A screen of point defects in crystals that contain strontium by maximum gap near the Fermi level

The question here is which of 12 point defects in crystals that contain strontium reaches a maximum gap near the Fermi level of 1.57 eV, within 0.07 eV. Candidates are calculated one after the other with PBE, using Quantum ESPRESSO 7.5. The table below lists the change in volume per atom of each candidate, taken from earlier calculations.

| candidate | crystal structure | defect | change in volume (%) |
|---|---|---|---|
| Ba2SrTi3O9 | Pm | 11.1% N | 3.822 |
| BaSrF4 | R-3m | Y-doped, cell of 24 atoms | -3.953 |
| Sr2HfTiO6 | I4/m | N-doped, cell of 40 atoms | 0.575 |
| SrGePbO4 | P2_12_12_1 | F-doped, cell of 28 atoms | 1.568 |
| SrAg4PbO4 | C2 | Cl-doped, cell of 30 atoms | 5.802 |
| SrZrO3 | cubic perovskite | Ta-doped, cell of 40 atoms | -0.953 |
| SrHfO3 | I4/mcm | Ni-doped, cell of 40 atoms | -2.440 |
| BaSrZr2O6 | I-42m | 16.7% N | 1.877 |
| Sr2BrN | R-3m | O-doped, cell of 28 atoms | -1.056 |
| SrS | rock salt | Ba-doped, cell of 32 atoms | 1.322 |
| Cs2SrV4O12 | P4/mmm | 4.17% F | 0.634 |
| Ba2SrO3 | P-3m1 | 25% La | -4.211 |

Within point defects in crystals that contain strontium, previous results show an opposite trend between the two properties: as the change in volume per atom increases, the maximum gap near the Fermi level mostly decreases. The next candidate is chosen with this in mind.

The first candidate is Ba2SrO3 with 25% La, and its maximum gap near the Fermi level comes out as 2.07 eV. Too high, so the next choice is Ni-doped SrHfO3, whose change in volume per atom is larger (-2.440 %). The result is 2.79 eV. Ni-doped SrHfO3 did not follow the rule of thumb: its result lies further from the target. The change in volume per atom is therefore not all that matters. The search goes on. To bring the result down, the search picks a crystal with a larger change in volume per atom: N-doped Sr2HfTiO6 (0.575 %). It gives 1.59 eV. It matches the target of 1.57 eV, so the search ends here.